The minimum direct gap of crystals that contain aluminium and the search for a target value

We searched 11 crystals that contain aluminium for one with a minimum direct gap of 1.041 eV, within 0.050 eV. Each candidate was calculated in turn with PBE+D3 in CP2K. For each candidate, the formation energy is known from earlier calculations, as shown in the following table.

| candidate | formation energy (eV/atom) |
|---|---|
| AlGa2As2P (I-4m2) | −0.437 |
| GaAlP2 (P3m1) | −0.565 |
| Al3AsP2 (P3m1) | −0.616 |
| Al3Sb2As (I-4m2) | −0.258 |
| K2NaAlAs2 (Ibam) | −0.628 |
| AlBAsN (P-6m2) | −0.199 |
| LiAlCl4 (P-4m2) | −1.447 |
| AlBAs2 (P3m1) | −0.019 |
| Al4SbAs3 (P3m1) | −0.378 |
| GaAlP2 (R3m) | −0.587 |
| AlGa2InO6 (Cm) | −1.965 |

Among crystals that contain aluminium, a higher formation energy mostly goes with a smaller minimum direct gap, according to earlier results. This trend guided the search.

Al3AsP2 was calculated first. It gives 2.396 eV. The value is too high. The next candidate, AlBAs2, has a higher formation energy of −0.019 eV/atom and gives 0.267 eV. A straight line through the last two results puts the target at a formation energy of about −0.236 eV/atom. Of the remaining candidates, Al3Sb2As comes nearest (−0.258 eV/atom). It gives 1.022 eV. The result is within the tolerance, so the search ends with this crystal after three runs.